The target is a density of 8.23 g/cm³ for NbSb2 (C2/m), with a tolerance of 0.02 g/cm³. The setting varied is biaxial strain in the (010) plane, and each point is calculated with r2SCAN in VASP. Runs are restricted to -1.6, -0.8, 0, +0.8 and +1.6 %, with no intermediate settings possible.

At 0 %, the first calculation yields 8.14 g/cm³.

The current value is too low. It is known that stretching a crystal usually lowers its density. Accordingly, -0.8 % comes next and yields 8.22 g/cm³.

That matches the target of 8.23 g/cm³ within the tolerance, and the search stops here.